We determine the pressure at which the band gap of Ca2ZrSnO6 (Fm-3m) reaches 4.39 eV, within 0.03 eV, using PBEsol calculations in Quantum ESPRESSO 7.5. Calculations are available only at 0, 5, 10, 15 and 20 GPa.

Starting at 0 GPa, we obtain 3.73 eV. Starting from an extreme setting, the first run fell short of the target. With one side of the range excluded, 5 GPa was chosen next and gave 3.94 eV. The linear estimate from the last two runs places the target near 15.7 GPa. We run at 15 GPa, the closest available setting, and obtain 4.30 eV. The last step moved in the right direction but not far enough, so the next run is at 20 GPa, further on. It gives 4.46 eV. Although 4.39 eV falls between the results for the adjacent settings 15 GPa and 20 GPa, neither lies within the tolerance. The closest result is 4.46 eV, from 20 GPa. A linear estimate between the two places the target at about 17.8 GPa.